We searched for the strain along [001] under uniaxial stress that brought the volume per atom of TaAl3 (I4/mmm) to 15.655 Å³, within 0.020 Å³, using vdW-DF-C09 calculations performed with SIESTA 5.4.2. The grid of settings comprised -2, -1, 0, +1 and +2 % only.

A first calculation was made at +2 % and gave 15.982 Å³. The value obtained so far was too high. Since stretching a crystal usually gives it more volume, the next run used 0 %, which gave 15.764 Å³. A linear estimate from the last two runs placed the target near -1.0 %, so the next run was made at -1 %, the closest available setting. It gave 15.658 Å³. With this result inside the tolerance, the search ended.